### A wanted minimum direct gap for InSe (R3m) by adjusting the strain along [0001] under uniaxial stress

At which strain along [0001] under uniaxial stress does the minimum direct gap of InSe (R3m) reach 0.364 eV, within 0.010 eV? Runs with PBE+D3(BJ) in the unnamed plane-wave code answer this. Runs are restricted to 0, +1, +2 and +3 %, and the search is confined to these settings.

The first run, at +3 %, gives 0.505 eV. The first run used the setting at one end of the range, and its result was too high. Only settings on one side remain, so the next run used +1 %, which gave 0.365 eV. That result is within the tolerance, and the search stops after two runs.